Which biaxial strain in the (0001) plane brings the mean nearest-neighbour distance of ZrSnO4 (P-3m1) to 2.103 Å? We accept results within 0.001 Å. Each run is done with GPAW 26.7.0 at the PBE+D3(BJ) level. Runs can be done at -1.5, -0.75, 0, +0.75 and +1.5 % and nowhere else. Any answer has to come from one of these settings.

We start at 0 %. The result is 2.111 Å. The search stands at a value that is too high. It is known that stretching a crystal usually moves its atoms apart. Following that, the next setting is −1.5 %. It gives 2.096 Å.

A straight line through the last two points hits the target near −0.80 %. Running at −0.75 %, the closest setting, gives 2.103 Å. This matches 2.103 Å within the tolerance. No further runs are needed.